### Finding a crystal with a given effective hole mass among crystals of space group C2/m

The question is which of 9 crystals of space group C2/m has an effective hole mass of 0.55 mₑ within 0.04 mₑ. To answer it, we calculate the effective hole mass with vdW-DF-cx in SIESTA, taking the candidates one by one. Before starting, we list the band gap of each candidate, which is known from earlier calculations.

| candidate | band gap (eV) |
|---|---|
| Li5SbO5 | 2.45 |
| GeSnO3 | 0.62 |
| Li3Al2GaO6 | 4.91 |
| InBiO3 | 1.48 |
| Mg3Zn2Cd3S8 | 0.83 |
| LiAsBr4 | 1.89 |
| ScInO3 | 2.66 |
| Hg2Pb3S5 | 0.45 |
| AlCl3 | 4.92 |

Since earlier results for crystals of space group C2/m mostly pair a larger band gap with a larger effective hole mass, we can use the band gap to steer the search among these candidates. For the first candidate, LiAsBr4, the effective hole mass comes to 0.95 mₑ. This is too high, so a crystal with a smaller band gap is chosen next: Mg3Zn2Cd3S8, with a band gap of 0.83 eV. It gives 0.54 mₑ. The result lies close enough to the target of 0.55 mₑ, and this crystal is therefore the one sought.